This section determines the pressure at which Ta (bcc) has a Drude plasma energy of 9.146 eV, within 0.050 eV, using r2SCAN+rVV10 in VASP. For this search, the permitted settings are 0, 5, 10 and 20 GPa and no others.

A first run at 0 GPa results in 8.901 eV.

A value that is too low, from a first run at an extreme setting, leaves settings on one side only. Next in line was 5 GPa, which gave 9.143 eV. This lies within the tolerance, and the search ends here.